The question is which of these 8 crystals that contain sulfur has a density of 5.69 g/cm³, within 0.07 g/cm³. The density is calculated with r2SCAN in GPAW 26.7.0, one candidate at a time.

Here is the mean atomic mass for all candidates, which was known beforehand.

```
candidate           mean atomic mass (u)
Pb2SeS (R-3m)                     131.36
Ba3SrS4 (Pm-3m)                    78.48
Li2BiSbS4 (P4/mmm)                 59.11
CuBiS2 (I-42d)                     84.16
ScCuS2 (P3m1)                      43.16
K2S (antifluorite)                 36.75
Cu2TeS (I-42d)                     71.69
NaCu4Se2S2 (P3m1)                  55.47
```

Among crystals that contain sulfur, a higher mean atomic mass has mostly gone with a higher density in earlier results, so the next candidate is chosen accordingly. I started with NaCu4Se2S2 and got a density of 5.08 g/cm³. To bring the value up, the next candidate has a higher mean atomic mass: Cu2TeS (71.69 u). The result is 5.72 g/cm³. That is within the tolerance, so this crystal is the one being looked for.